The aim is to identify which of 10 crystals of space group P4/mmm has a density of 8.367 g/cm³, to within 0.300 g/cm³. The density is calculated with SevenNet-0 in SevenNet 0.13.0, one candidate at a time. The table below gives the mean atomic mass of the candidates, known before the search begins.

```json
[
  {"candidate": "ScPb2BiO6", "mean atomic mass (u)": 76.43},
  {"candidate": "Nb4WMo5", "mean atomic mass (u)": 103.52},
  {"candidate": "CdCo2Si", "mean atomic mass (u)": 64.59},
  {"candidate": "Na2Mg3P2S", "mean atomic mass (u)": 26.61},
  {"candidate": "CsRbH2", "mean atomic mass (u)": 55.10},
  {"candidate": "Al2PtIr", "mean atomic mass (u)": 110.32},
  {"candidate": "Ba2NbSnO6", "mean atomic mass (u)": 58.23},
  {"candidate": "Ca2CrHgS4", "mean atomic mass (u)": 57.62},
  {"candidate": "In2NiCu", "mean atomic mass (u)": 87.97},
  {"candidate": "CoSiGe", "mean atomic mass (u)": 53.22}
]
```

As earlier results for crystals of space group P4/mmm show, those with a higher mean atomic mass mostly have a higher density as well, and this relationship informs the order in which candidates are examined.

The first candidate is Nb4WMo5, with a density of 10.193 g/cm³.

Since the result exceeds the target, the next candidate is chosen with a lower mean atomic mass. This is In2NiCu, with a mean atomic mass of 87.97 u, and its calculation yields 8.941 g/cm³.

Drawing a straight line through the two most recent results, the target corresponds to a mean atomic mass of roughly 80.84 u. Among the candidates left, ScPb2BiO6, with 76.43 u, lies closest, and its calculation gives 8.493 g/cm³.

As this value is within the tolerance of the target, the search is concluded, and this crystal is the one sought.